### Finding the biaxial strain in the (0001) plane at which SnS2 (CdI2 type) has the desired volume per atom

The task is to find the biaxial strain in the (0001) plane that gives SnS2 (CdI2 type) a volume per atom of 22.059 Å³ within 0.020 Å³. Each run is a PBEsol+D3 calculation in GPAW. We can run the calculations at -0.8, 0, +0.8 and +1.6 % and at no other setting.

The first run, at 0 %, gives 21.774 Å³. So far the value is too low. The next setting follows from the fact that stretching a crystal usually gives it more volume, which points to +0.8 %. Its result is 21.919 Å³.

Linearly, the last two runs point to about +1.57 %. The nearest setting is +1.6 %, and the calculation there gives 22.046 Å³. This is close enough to 22.059 Å³, and the search ends after three runs.